**Screening of crystals of two elements for a target bulk modulus**

Among 12 crystals of two elements, a crystal with a bulk modulus of 258.1 GPa, within 9.0 GPa, is sought. Candidates are calculated one after the other with PBEsol in VASP. Earlier calculations provide the mean nearest-neighbour distance of every candidate, as shown below.

\begin{tabular}{lrr}
\hline
candidate & structure & mean nearest-neighbour distance (Å) \\
\hline
Fe3Sn & Cu3Au type & 2.6460 \\
NbN & I4\_1md & 2.2053 \\
YNi3 & Cu3Au type & 2.6827 \\
Cr3Ge & Pm-3n & 2.3305 \\
AuRh3 & Cu3Au type & 2.7269 \\
In2Pt & antifluorite & 2.7597 \\
NbV3 & Fm-3m & 2.6378 \\
LaAl4 & I4/mmm & 2.7342 \\
SrTe2 & I4/mcm & 2.9983 \\
YSb & rock salt & 3.0595 \\
PtSn & NiAs type & 2.7310 \\
NaSb & P4/mmm & 3.2563 \\
\hline
\end{tabular}

Earlier results for crystals of two elements show that those with a larger mean nearest-neighbour distance mostly have a lower bulk modulus. This trend is used to guide the choice of candidates.

A first calculation was made for NbN, giving 338.6 GPa. Since the result was too high, NbV3 was chosen next for its larger mean nearest-neighbour distance of 2.6378 Å. A value of 189.3 GPa was obtained. A linear estimate from the last two results places the target near a mean nearest-neighbour distance of 2.4385 Å. The closest remaining candidate is Cr3Ge, at 2.3305 Å, for which 254.9 GPa was obtained. The result matches the target, 258.1 GPa, and this crystal is accepted. The search is completed after three runs.